## Identifying, among crystals that contain caesium, a crystal of given maximum zone-centre phonon frequency without LO shift

The task is to find which of 10 crystals that contain caesium has a maximum zone-centre phonon frequency without LO shift of 3692 cm⁻¹, within 80 cm⁻¹. The maximum zone-centre phonon frequency without LO shift is calculated for one candidate at a time with SevenNet-l3i5+D3(BJ) in SevenNet. Values of mean nearest-neighbour distance for the candidates, as obtained in earlier calculations, are collected below.

```
candidate   structure  mean nearest-neighbour distance (Å)
Cs2CaH2Cl2     P4/mmm                                2.766
Cs2GeI3Cl3        R3m                                2.800
CsNaH2O2           Pm                                1.504
Cs3CdCl5       I4/mcm                                2.927
CsNaTa2O6      P4/mmm                                2.163
Cs2HfI3Cl3        R3m                                2.913
Cs2ZnCdO3          Pc                                2.289
CsN3           P4/mmm                                1.712
Cs2SnI3Cl3        R3m                                2.917
CsNaI2O8         R-3m                                1.955
```

The selection relies on a trend seen in earlier results for crystals that contain caesium: a larger mean nearest-neighbour distance mostly accompanies a lower maximum zone-centre phonon frequency without LO shift.

The first calculation, for CsNaTa2O6, gives 827 cm⁻¹.

As the result lies below the target, CsNaH2O2 is chosen next for its smaller mean nearest-neighbour distance of 1.504 Å. It yields 3723 cm⁻¹.

This meets the target within the tolerance, and the crystal sought is thus identified.